This section searches 12 crystals of two elements for a crystal with a maximum zone-centre phonon frequency without LO shift of 466 cm⁻¹, to within 10 cm⁻¹. Each candidate in turn is calculated in the unnamed code with HSE06. For every candidate the mean nearest-neighbour distance is already known from earlier calculations. The table below collects these values.

| candidate | structure | mean nearest-neighbour distance (Å) |
|---|---|---|
| PtRu3 | Cu3Au type | 2.68 |
| Ga2Te5 | I4/m | 2.70 |
| Re3Ge | Pm-3n | 2.51 |
| CoSi | CsCl type | 2.39 |
| InP | wurtzite | 2.55 |
| PbSe | rock salt | 3.09 |
| Al3Pd2 | P-3m1 | 2.54 |
| ZrO2 | P4_2/mnm | 2.10 |
| IrSe2 | rutile | 2.45 |
| Al2Se3 | I4_1md | 2.37 |
| Li2O | antifluorite | 1.98 |
| In3Ni2 | P-3m1 | 2.61 |

Among crystals of two elements, a larger mean nearest-neighbour distance has mostly gone together with a lower maximum zone-centre phonon frequency without LO shift in earlier results, and the search makes use of this.

The first candidate is PtRu3, whose maximum zone-centre phonon frequency without LO shift comes out at 193 cm⁻¹. Since the value falls short of the target, the search moves to Al2Se3, whose mean nearest-neighbour distance of 2.37 Å is smaller. Its result is 464 cm⁻¹. With this result inside the tolerance, the search among the crystals stops here.